Calculations with PBEsol in SIESTA 5.4.2 were used to find the pressure that brings the lattice parameter c of SrTiGa2Pt2 (Imm2) to 7.082 Å within 0.006 Å. The computed settings are restricted to 0, 0.5, 1 and 2 GPa.

The initial calculation at 0 GPa yields 7.195 Å. The value obtained so far is too high, and pressure usually shortens the lattice parameters. The search therefore moved to 1 GPa, where the result is 7.137 Å. A straight line through the last two runs reaches the target at about 1.95 GPa. The nearest available setting is 2 GPa, which gives 7.083 Å. The result agrees with the target of 7.082 Å within the tolerance, so no further runs were made.